# Control of the uniaxial stress of GeSn (zinc blende) by the strain along [111] under uniaxial stress

Calculations with PBE in CP2K locate the strain along [111] under uniaxial stress at which the uniaxial stress of GeSn (zinc blende) comes to -0.77 GPa, accepting a deviation of 0.08 GPa. We compute this quantity only at -1, -0.5, +0.5 and +1 %.

Starting at +0.5 %, we obtain a value of 0.38 GPa. So far the value is too high. The known trend that more stretching needs more tensile stress points toward -1 %, and the run there produces -0.78 GPa. The result meets the tolerance, and no further runs are needed. Interpolating between the runs places a value of exactly -0.77 GPa at about -0.987 %.